**Density of AsF5 (P6_3/mmc) as a function of biaxial strain in the (0001) plane: locating a target value**

This section determines, by r2SCAN+D3(BJ) calculations in VASP 6.6.1, the biaxial strain in the (0001) plane that brings the density of AsF5 (P6_3/mmc) to 3.27 g/cm³ with a tolerance of 0.01 g/cm³. Only the settings 0, +0.8, +1.6 and +2.4 % are available for these runs.

A first calculation at +0.8 % returns 3.37 g/cm³. The value so far is too high. Since stretching a crystal usually lowers its density, the next setting lies on the side this indicates, and +2.4 % gives 3.27 g/cm³. That lies within tolerance of the target of 3.27 g/cm³, and the search stops after two runs.